At which thickness of a film with (11-20) faces does the density of states near the Fermi level of TaP (WC type) reach 0.469 states/eV per atom, to within 0.009 states/eV per atom? Calculations with PBEsol in Quantum ESPRESSO are used to find out. Calculations can be run only at the following settings: 6.6, 9.9, 13.1 and 16.4 Å.

The search starts at 16.4 Å. The result there is 0.365 states/eV per atom. With the first run already at an end of the range and its value too low, there was just one direction left to go. Moving that way to 9.9 Å gave 0.474 states/eV per atom. This is within the tolerance of the target, and the search is complete.